We look for the biaxial strain in the (001) plane that gives WMoO5 (Amm2) a mean nearest-neighbour distance of 1.9285 Å, within 0.0020 Å. Each run is an r2SCAN calculation in VASP. Runs were possible at a fixed set of settings only. These were 0, +1.2, +2.4 and +3.6 %.

The search begins at +1.2 %, with a result of 1.9084 Å.

The current value is too low. Here the physics helps, since stretching a crystal usually moves its atoms apart. The next setting is therefore +2.4 %. It gives 1.9187 Å.

A linear estimate from the last two results points to about +3.5 %. We run the closest setting, +3.6 %, and get 1.9291 Å.

The value is within the tolerance. No further runs are needed.